# Matching a target effective hole mass across crystals of space group Cmmm

Which of 9 crystals of space group Cmmm has an effective hole mass of 0.731 mₑ, within 0.050 mₑ? We calculate the effective hole mass one candidate at a time with PBE in CP2K 2026.2. The crystal structures used here are relaxed beforehand with r2SCAN. For each candidate, we already know the band gap from previous calculations. The table collects these values.

| candidate | band gap (eV) |
|---|---|
| NbAlO4 | 1.36 |
| TaAlO4 | 1.84 |
| YNbO4 | 2.26 |
| NbBiO4 | 1.37 |
| BiSbO4 | 0.87 |
| TaNbAl2O8 | 1.53 |
| La2YTaO7 | 3.29 |
| Pb2OF2 | 1.32 |
| La2ScTaO7 | 2.75 |

Earlier results for crystals of space group Cmmm show that those with a larger band gap mostly have a larger effective hole mass. We use this to guide the choice.

Our first calculation, for La2ScTaO7, yields 1.268 mₑ.

Since the value is too high, we try YNbO4, which has a smaller band gap (2.26 eV). It gives 2.264 mₑ.

The result for YNbO4 runs against the rule of thumb, so other factors besides the band gap play a part. Since the value is too high, we try BiSbO4, which has a smaller band gap (0.87 eV). It gives 0.697 mₑ.

So this crystal is the one we look for, found after three runs.